# Finding the pressure that gives V2O5 (I4/mmm) a chosen lattice parameter c

For V2O5 (I4/mmm) we are looking for the pressure that gives a lattice parameter c of 8.70 Å, with a tolerance of 0.02 Å. The calculations use PBE in VASP. The settings we can run are 0, 2.5, 5 and 10 GPa, and those are the only ones available to us.

First we try 0 GPa. The result is 8.82 Å. Here the physics tells us where to go: pressure usually shortens the lattice parameters. Our value is too high, so we step to 5 GPa and get 8.59 Å. From the last two runs, a linear estimate says about 2.6 GPa. We go to 2.5 GPa, as close as we can get, and the result is 8.70 Å. That meets the target: at 2.5 GPa the value is 8.70 Å, close enough to 8.70 Å. It took three runs in total.